Problem: at which number of layers does the band gap of MoSe2 (P6_3/mmc) reach 2.02 eV, within 0.04 eV? We answer this with calculations using PBE0@PBE in GPAW 26.7.0. Before these calculations, all structures had been relaxed with PBE+D3(BJ). Runs are possible only at the settings 1, 2, 3 and 5 layers.

A first calculation at 1 layer yields 2.80 eV. The first setting lies at the end of the range. Its value is too high. So the search continues on the one side that is left, with 2 layers. This gives 2.27 eV. That step was in the right direction, but too short. The next run is at 3 layers. It yields 2.04 eV. The result agrees with the target 2.02 eV within the tolerance. We stop after three runs.

The table below lists all runs described above. They appear in the order in which they were made.

\begin{tabular}{lr}
\hline
layers & band gap (eV) \\
\hline
1 & 2.80 \\
2 & 2.27 \\
3 & 2.04 \\
\hline
\end{tabular}